## Finding the strain along [11-20] under uniaxial stress that gives Sr2Au2AsP (P-6m2) a target density

Target: a density of 7.985 g/cm³ for Sr2Au2AsP (P-6m2), within 0.008 g/cm³. I vary the strain along [11-20] under uniaxial stress and calculate with PBEsol, using VASP. I have no settings other than -1.2, 0, +1.2 and +2.4 % to work with.

Starting point 0 %. Result: 8.010 g/cm³. Current result: too high. Because stretching a crystal usually lowers its density, the next setting is +2.4 %. It gives 7.927 g/cm³. A straight line through the last two runs reaches the target at about +0.7 %. The nearest setting available is +1.2 %, which gives 7.970 g/cm³. The search ends without a match. 0 % and +1.2 % are neighbouring settings whose results bracket 7.985 g/cm³, yet both miss the tolerance. I keep +1.2 % as the closest, at 7.970 g/cm³. Interpolating linearly, 7.985 g/cm³ would be reached at about +0.7 %.